Which of 11 films with (010) faces has an ionisation energy of 6.6 eV, to within 0.1 eV? Calculations with HSE06@PBE in GPAW, one candidate at a time, answer this. The crystal structures were relaxed beforehand with r2SCAN. Earlier calculations provide the band gap for every candidate, shown here.

| candidate | crystal structure | film | band gap (eV) |
|---|---|---|---|
| In4AsP3(010) | Cm | 6.3 Å | 1.811 |
| Cd3SeS2(010) | Imm2 | 18.8 Å | 1.922 |
| NaHO(010) | P2_1/m | 5.1 Å | 4.085 |
| BaSe2(010) | C2/c | 7.2 Å | 1.610 |
| GaAlSb2(010) | Pmc2_1 | 7.5 Å | 1.320 |
| MgCd2S3(010) | Imm2 | 12.2 Å | 2.945 |
| KSb2(010) | C2/m | 6.3 Å | 0.152 |
| NaNO2(010) | Imm2 | 10.8 Å | 3.904 |
| BiSI(010) | Pnma | 8.3 Å | 2.930 |
| PbSO3(010) | P2_1/m | 5.4 Å | 4.435 |
| SiGe(010) | Cm | 5.9 Å, H-capped | 2.120 |

Among films with (010) faces, a larger band gap has mostly gone with a higher ionisation energy in earlier results. We use this to choose the next candidate.

1. The search begins with SiGe(010), giving 5.1 eV.
2. Since the value is too low, a crystal with a larger band gap comes next. That is NaNO2(010), at 3.904 eV, and it yields 7.6 eV.
3. The last two results, taken on a straight line, reach the target at a band gap of approximately 3.190 eV. The candidate closest to this value is MgCd2S3(010) (2.945 eV), for which the result is 7.0 eV.
4. The result is too high. Choosing a smaller band gap, we take BiSI(010), whose band gap is 2.930 eV, and get 6.6 eV.

The result meets the target of 6.6 eV, so this is the crystal we wanted.